**Finding the biaxial strain in its plane that gives Bi2Sb2Te3Se3 (single layer) a target ionisation energy**

We want to find the biaxial strain in its plane at which Bi2Sb2Te3Se3 (single layer) has an ionisation energy of 5.587 eV, to within 0.010 eV, using r2SCAN+D3(BJ) in VASP 6.6.1. The crystal structures used here had been relaxed beforehand with PBE. The calculations can only be carried out at -1.6, -0.8, 0, +0.8 and +1.6 %, so the answer has to come from among these settings.

Starting from +0.8 %, the result is 5.548 eV.

This is too low, and a single run does not tell us which way to go, so a second run is made at +1.6 %. It gives 5.591 eV.

The run at +1.6 % gives 5.591 eV, which meets the target of 5.587 eV. In total, two runs were needed.